At what biaxial strain in the (0001) plane does W2TeSeS2 (P3m1) reach a band gap of 0.725 eV, to within 0.005 eV? Calculations with rev-vdW-DF2 in VASP 6.6.1 can settle this. The choice is limited to -3, -2, -1 and 0 %, so any answer has to be one of those.

Starting at 0 %, the run gives 0.694 eV.

Too low on the first try, and that try was already at one end of the range. So the remaining candidates all lie on one side, and the next run uses -1 %, giving 0.722 eV. The result is within the tolerance around the target, which ends the search after two runs.